We search 9 crystals of space group Cm that contain sulfur for a band gap of 1.59 eV, within 0.06 eV, calculating one candidate after another with PBE in VASP. We used structures already relaxed with PBEsol and did not relax them again.

This table gives the known mean atomic mass for every candidate.

| candidate | mean atomic mass (u) |
|---|---|
| Ag2P2Te3S3 | 75.7 |
| Hg5Se2S3 | 125.7 |
| Co3Ni3Sn4TeS3 | 75.1 |
| Cr5Te5S3 | 76.5 |
| Zn3Cd3SeS5 | 64.4 |
| Mg5Se2S3 | 37.6 |
| Al2GaInS6 | 43.1 |
| Zr4TeSe2S5 | 67.6 |
| Na3LiS6 | 26.8 |

In earlier results for crystals of space group Cm that contain sulfur, the band gap was mostly smaller where the mean atomic mass was higher. This tells us which candidate to try next. Starting with Zn3Cd3SeS5, we get 1.37 eV. That is too low, so the next pick has a lower mean atomic mass: Al2GaInS6, at 43.1 u. It gives 1.59 eV. That is close enough to 1.59 eV. This crystal is the answer, and the search took two runs.